**Screening crystals that contain scandium by band gap**

Which of 13 crystals that contain scandium has a band gap of 0.982 eV, to within 0.070 eV? The band gap is calculated for one candidate at a time, with PBE in VASP.

For each candidate the volume per atom is known from earlier work, and the values are shown below.

| candidate | structure | volume per atom (Å³) |
|---|---|---|
| LaScPd2Sb4 | P4mm | 23.9 |
| Sc2ZrS2N2 | P-6m2 | 17.1 |
| LaSc2In2N5 | R3m | 13.4 |
| ScNb2AlO8 | Cm | 13.0 |
| Sc2In3N5 | R-3m | 12.4 |
| Y2ScAl3N6 | C2/m | 11.1 |
| Sc2AlInN4 | I-4m2 | 11.3 |
| Sc2AlAs3 | P-6m2 | 20.5 |
| Sc4AlInOs2 | Pmmm | 18.9 |
| ScGaN2 | P-4m2 | 13.2 |
| La3ScCo4Te4 | P-43m | 22.3 |
| YSc2Ga2N5 | R-3m | 11.4 |
| ScGaIn3N5 | R3m | 15.0 |

Among crystals that contain scandium, a larger volume per atom has mostly gone with a smaller band gap in earlier results. This helps us decide which candidate to try. We start with La3ScCo4Te4. Its band gap is calculated to be 0.412 eV. The result is below the target, so we move to a crystal with a smaller volume per atom. We choose Sc4AlInOs2 (18.9 Å³), which gives 0.000 eV. Against expectation, the result for Sc4AlInOs2 is further from the target. This shows that the volume per atom alone does not determine the outcome. We continue the search. To bring the value up, we pick a crystal with a smaller volume per atom: LaSc2In2N5, at 13.4 Å³. This gives 0.931 eV. That is within the tolerance, so the search ends here after three runs.